# Which of the crystals that contain zirconium has the wanted Young's modulus?

Which of 10 crystals that contain zirconium has a Young's modulus of 207.14 GPa, within 10.00 GPa? To answer this, we calculate the Young's modulus with PET-OMAD-S in UPET, one candidate at a time.

For each candidate, the formation energy is known from earlier calculations:

```json
[
  {"candidate": "Zr2Ti2CN3 (R3m)", "formation energy (eV/atom)": -1.687},
  {"candidate": "Zr5Nb2N7 (C2/m)", "formation energy (eV/atom)": -1.745},
  {"candidate": "ZrNbN2 (C2/m)", "formation energy (eV/atom)": -1.641},
  {"candidate": "ScZr3Ru4 (Im-3m)", "formation energy (eV/atom)": -0.660},
  {"candidate": "Zr2TiNb3 (P-6m2)", "formation energy (eV/atom)": 0.169},
  {"candidate": "Zr3Hf3N4 (C2/m)", "formation energy (eV/atom)": -1.631},
  {"candidate": "Na2ZrWS4 (P-6m2)", "formation energy (eV/atom)": -1.111},
  {"candidate": "MgZrAl4N6 (Cm)", "formation energy (eV/atom)": -1.408},
  {"candidate": "ZrTi2Ta2Si5 (R3m)", "formation energy (eV/atom)": -0.406},
  {"candidate": "ZrHfTi2Si8 (Cm)", "formation energy (eV/atom)": -0.684}
]
```

The choice is guided by earlier results for crystals that contain zirconium. In these, a higher formation energy mostly comes with a lower Young's modulus.

First we calculate ZrNbN2 and obtain 358.39 GPa. Too high. ZrHfTi2Si8, with a higher formation energy of -0.684 eV/atom, comes next. It yields 228.98 GPa. A straight line through the last two results puts the target at a formation energy of about -0.522 eV/atom. Of the remaining candidates, ZrTi2Ta2Si5 comes nearest, with -0.406 eV/atom, and gives 122.37 GPa. Joining the last two results with a straight line points to a formation energy near -0.627 eV/atom. The closest remaining candidate is ScZr3Ru4, at -0.660 eV/atom, which yields 207.99 GPa. That is close enough to 207.14 GPa, and the search ends with this crystal.